Searching crystals of three elements for a wanted volume per atom

I looked for a volume per atom of 12.20 Å³, within 0.50 Å³, among 15 crystals of three elements. Each candidate was calculated in turn, using PBEsol in SIESTA.

Each candidate's mean atomic mass was already available:

```
candidate  structure  mean atomic mass (u)
Al4InP5          R3m                  37.8
MgPb2S3        P-3m1                  89.1
AlIn2Sb3       P-3m1                 103.7
Li6ZnS4       P6_3mc                  21.4
WMo3N2          Imm2                  83.3
ScAsO4      I4_1/amd                  30.6
V3In3As8          Pm                  78.3
InCuO2      P6_3/mmc                  52.6
Nb2SiN        P4/mmm                  57.0
In2Ge2O7        C2/m                  44.3
Ga6As5P         P3m1                  68.7
HfVP2           Imm2                  72.8
NaH2N            I-4                   9.8
Ti3Si3C5          Cm                  26.2
HfSiGe2        P-4m2                  88.0
```

Earlier results for crystals of three elements show that those with a higher mean atomic mass mostly have a larger volume per atom. I used that to pick the next candidate.

1. The first run was for V3In3As8. It gave a volume per atom of 23.89 Å³.
2. The result was above the target. So I went to a lower mean atomic mass and chose Li6ZnS4 (21.4 u). That gave 16.00 Å³.
3. That is too high, so I picked a crystal with a lower mean atomic mass: NaH2N, at 9.8 u. It gave 12.22 Å³.

That matches 12.20 Å³ within the tolerance. This is the one. It took three runs.